The goal is a band gap of 1.27 eV for MgZn2Te3 (Imm2), give or take 0.01 eV. The question is what biaxial strain in the (001) plane gets there. We use PBE calculations in CP2K to find out. The crystal structures were relaxed beforehand with a different method, r2SCAN. Runs were possible at a fixed set of settings only. These were 0, +1, +2 and +3 %.

The search begins at 0 %, with a result of 1.50 eV.

With +2 %, the value is 1.35 eV. This setting comes next because the first run, at one end of the range, gave a value that was too high. Only one side was left to try.

A linear estimate puts the target at roughly +3.1 %. We try +3 %, the nearest setting, and get 1.27 eV.

That is within the tolerance, and the search ends.